The task here is to pick out, from 13 crystals that contain hafnium, one with a density of 6.1 g/cm³ to within 0.3 g/cm³. The density is calculated one crystal after another, using r2SCAN in the unnamed plane-wave code. The mean atomic mass is already known for each candidate:

```
candidate   structure  mean atomic mass (u)
Hf2SnPbO6        Amm2                    78
HfMoO5             Cm                    51
Hf3O             R-3c                   138
Zr2HfSe6        P-3m1                    93
Hf3Co2Si3        Cmcm                    92
Zr4HfO10         Immm                    47
HfTeS             R3m                   113
Hf2CrWN2         P4mm                   103
Zr2HfTiO8        P2/m                    45
HfCdCu2O4       P-3m1                    60
HfWSiGe          Pmmm                   116
MgHfTa2O8          P2                    58
Zr3Hf      Cu3Au type                   113
```

The choice leans on earlier results for crystals that contain hafnium, where a higher mean atomic mass has mostly meant a higher density.

First candidate: Zr3Hf. Its density comes out at 8.1 g/cm³. That's too high, so next is a crystal with a lower mean atomic mass: Hf3Co2Si3, at 92 u. It gives 10.2 g/cm³. With Hf3Co2Si3, the result moved off target despite its mean atomic mass. The search goes on. As the value is above the target, Zr4HfO10 is chosen next for its lower mean atomic mass of 47 u, and it gives 7.1 g/cm³. The result is above the target, so the next candidate should have a lower mean atomic mass. Zr2HfTiO8 has 45 u and comes out at 6.1 g/cm³. That is the one. Finished after four runs.